Crystals of two elements: a search by maximum atomic spin moment

The task is to find, among 10 crystals of two elements, a crystal whose maximum atomic spin moment is 2.40 μB within 0.07 μB. I run LDA in SIESTA 5.4.2 for one candidate after another. For the structures themselves I relied on a prior relaxation with PBEsol.

From earlier calculations I already know the density of states near the Fermi level of every candidate:

```
candidate  structure  DOS within 0.2 eV of the Fermi level (states/eV per atom)
Co5Ir           Cmmm                                                      1.631
NiAg           P-3m1                                                      1.173
CoRu            R-3m                                                      1.401
CrFe3           R-3m                                                      1.157
ScCo5         P6/mmm                                                      1.703
Fe4Ni3          I4mm                                                      0.873
FeNi         WC type                                                      1.031
Co4Pt5        I4/mmm                                                      1.047
FeCo            Cmme                                                      1.266
CoNi3       P6_3/mmc                                                      1.553
```

In earlier results for crystals of two elements, the density of states near the Fermi level and the maximum atomic spin moment mostly move in opposite directions: a higher density of states near the Fermi level usually means a smaller maximum atomic spin moment. I let this guide the search.

I start with Co5Ir. The calculation gives 1.32 μB. The result is below the target. I therefore choose FeCo, with a lower density of states near the Fermi level of 1.266 states/eV per atom, and get 2.37 μB. With this result I have found the crystal I was looking for.